For GeBi2Te2Se2 (single layer), the aim is to locate the strain along the line at right angles to a shortest lattice vector under uniaxial stress at which the film height equals 10.950 Å within 0.009 Å. The runs below were done with optB88-vdW in CP2K 2026.2. For this question the available runs cover -2, -1, 0, +1 and +2 % only.

At 0 %, the starting point, the calculation yields 11.008 Å.

This is too high, and since a single run does not show which way to go, a second one is made at +1 %, giving 10.945 Å.

With this the result falls inside the tolerance, so no further runs are needed.